**Screening of crystals of space group C2/m by mean nearest-neighbour distance**

Calculations with LDA in CP2K were made, one candidate at a time, to find which of 15 crystals of space group C2/m had a mean nearest-neighbour distance of 2.8219 Å within 0.0400 Å.

The mean atomic mass of each candidate was already known and is listed below.

```
candidate,mean atomic mass (u)
ScAl2Ga2N5,30.8
MoAs2,81.9
TiSn4S10,56.2
In4GeO8,50.8
ZnS3N,35.1
Y6ScGaN8,47.5
Y2ScCu3O6,42.5
GeSn2Te2Se2,103.3
As2Te2Se,96.8
CoNiSi4,38.3
Sc4GeO8,29.3
V2ZnO6,29.3
Bi2TeSe2,140.7
SiGe4SnN8,39.2
CrPSe3,64.0
```

Previous results for crystals of space group C2/m indicated that the mean nearest-neighbour distance mostly rose with the mean atomic mass, those with a higher mean atomic mass having a larger mean nearest-neighbour distance. The search followed this.

First, CoNiSi4 was calculated: 2.2740 Å.

This was too low, so a crystal with a higher mean atomic mass came next: As2Te2Se, whose mean atomic mass was 96.8 u. It gave 2.6123 Å.

From the last two results, a linear estimate placed the target near a mean atomic mass of 133.0 u. The candidate closest to this, Bi2TeSe2 with 140.7 u, gave 2.9178 Å.

Since the value exceeded the target, GeSn2Te2Se2, with its lower mean atomic mass of 103.3 u, was taken next, giving 2.8241 Å.

This was the crystal that was sought, and the search stopped after four runs.